### Screening crystals of space group Amm2 for a target bulk modulus

Using VASP 6.6.1 and r2SCAN, the bulk modulus of 14 crystals of space group Amm2 is calculated candidate by candidate until one reaches 67 GPa within 4 GPa. The volume per atom of each candidate is known from earlier calculations and is listed in the table below.

| candidate | volume per atom (Å³) |
|---|---|
| Si7C | 17.421 |
| In4SbP3 | 27.984 |
| AlIn3Sb2P2 | 28.721 |
| AlB3As4 | 16.048 |
| Si7Ge | 20.402 |
| Si5GeSn2 | 23.721 |
| Si5Ge2Sn | 22.390 |
| In4As3P | 27.783 |
| AlIn3SbP3 | 26.521 |
| B4AsP3 | 12.136 |
| Ga4As3P | 22.083 |
| TiPN3 | 12.720 |
| Si3Ge5 | 22.901 |
| GaB3Sb4 | 20.720 |

Since earlier results for crystals of space group Amm2 show that a larger volume per atom mostly comes with a lower bulk modulus, the volume per atom serves as a guide.

A first calculation on GaB3Sb4 returns 84 GPa. To bring the result down, the search picks a crystal with a larger volume per atom: Si3Ge5 (22.901 Å³). It gives 74 GPa. The last two results, joined by a straight line, point to a volume per atom of about 24.428 Å³. Nearest among those left is Si5GeSn2 (23.721 Å³), which yields 76 GPa. The value for Si5GeSn2 went the wrong way, which shows that volume per atom alone does not decide the outcome. We go on. To bring the result down, the search picks a crystal with a larger volume per atom: AlIn3SbP3 (26.521 Å³). It gives 64 GPa. That result matches the target of 67 GPa, and the search stops after four runs.